This search varies the strain along [110] under uniaxial stress for BaTiO3 (cubic perovskite). The target is a volume per atom of 12.664 Å³, give or take 0.005 Å³. The calculations use PBEsol in GPAW. The runs are limited to 0, +0.5, +1 and +1.5 %.

The first run, at +1.5 %, gives 12.733 Å³. The value so far is too high. We know that stretching a crystal usually gives it more volume. This points to +1 % as the next setting. It gives 12.697 Å³. Drawing a straight line through the last two results gives about +0.54 %. The nearest setting we can use is +0.5 %. There the value is 12.662 Å³. This falls within the tolerance of the target value, 12.664 Å³. The search ends after three runs.

The runs appear below in the order in which they were carried out.

| strain (%) | volume per atom (Å³) |
|---|---|
| 1.5 | 12.733 |
| 1 | 12.697 |
| 0.5 | 12.662 |